Here is our question. At which biaxial strain in its plane does the band gap of Hf2Pt2Se3S5 (single layer) reach 0.97 eV, within 0.02 eV? We answer it with PBEsol calculations in Quantum ESPRESSO. Keep in mind that only a few settings are available. They are 0, +0.75, +1.5 and +3 %.

At 0 %, the first calculation yields 0.89 eV. A result that is too low at the outermost setting leaves only one direction open. The subsequent run therefore used +0.75 %, for which the value was 0.98 eV. This is within the tolerance. So the search stops here. One last step is an interpolation between the runs. By that estimate, exactly 0.97 eV lies at about +0.667 %.